### Search for the biaxial strain in its plane that gives WMoSe4 (single layer) a target band gap

For WMoSe4 (single layer), the biaxial strain in its plane is varied until the band gap equals 1.46 eV within 0.02 eV. All runs use PBE in GPAW 26.7.0. A separate LDA relaxation preceded these calculations. Runs can be performed at the following settings only: 0, +1.5, +3 and +4.5 %.

A first run at 0 % gives 1.56 eV.

The result from the first run, made at one end of the settings, is too high. The search is thus confined to one side, and +1.5 % follows. The value obtained is 1.47 eV.

The search is complete after two runs: at +1.5 %, the result is 1.47 eV.